We want the strain along [001] under uniaxial stress at which HfO2 (P4_2/nmc) has a band gap of 6.337 eV. A deviation of up to 0.003 eV is acceptable. The calculations use G0W0@PBE in ABINIT 10.8.3. Before these calculations, all structures had been relaxed with PBEsol. Runs are available only at -1.5, 0, +1.5 and +3 %.

At 0 %, the first run yields 6.328 eV. We are below the target. To learn the direction, a second run is needed. At -1.5 % it gives 6.203 eV. The last step made things worse. Going to +3 % instead, on the other side, gives 6.357 eV. The results at 0 % and +3 % bracket the target. We try +1.5 %, which lies between them. The result is 6.336 eV. This meets the target within the tolerance. The search took four runs. To hit exactly 6.337 eV, interpolation suggests a setting of about +1.57 %.